We seek, among 15 crystals of space group C2/m, a crystal whose formation energy is −1.071 eV/atom, to within 0.100 eV/atom. Candidates are calculated one after another with PBEsol in VASP 6.6.1.

The table below lists the mean atomic masses of the candidates, which are already known.

| candidate | mean atomic mass (u) |
|---|---|
| GeSn2C3 | 57.68 |
| NaTi2BiO6 | 42.37 |
| Nb2Mo3 | 94.73 |
| LiCu7O4 | 42.98 |
| Na6HgSn2 | 63.99 |
| Sr3Ir2S7 | 72.64 |
| Si2GePbO8 | 38.67 |
| Ti4MoN5 | 35.75 |
| CsCu3S2 | 64.61 |
| Sr2PtTeO6 | 59.39 |
| Na2AlGaO4 | 25.84 |
| MgCr2NiO8 | 26.25 |
| CdPbTe2 | 143.70 |
| Nb5V2 | 80.92 |
| CuIr | 127.88 |

Earlier results for crystals of space group C2/m show that those with a higher mean atomic mass mostly have a higher formation energy. This trend guides the choice of the next candidate. The first candidate is CuIr. Its formation energy comes out as 0.483 eV/atom. Since the value is too high, the next candidate should have a lower mean atomic mass. For Sr3Ir2S7 (72.64 u), the result is −1.034 eV/atom. The result falls within the tolerance around the target. This crystal is therefore the one looked for, found after two runs.